Which biaxial strain in the (0001) plane gives GaAl3N4 (P3m1) the wanted volume per atom

The volume per atom of GaAl3N4 (P3m1) should come to 10.62 Å³, within 0.01 Å³. The question is which biaxial strain in the (0001) plane achieves this, and PBEsol calculations in VASP settle it. The calculations could be run only at -1.5, -1, -0.5 and 0 %.

The first run, at 0 %, gives 10.69 Å³. So far the value is too high. Physics tells us that stretching a crystal usually gives it more volume. That points the search toward −0.5 %. The run there gives 10.61 Å³. It lies within the tolerance of the target. No further run is needed.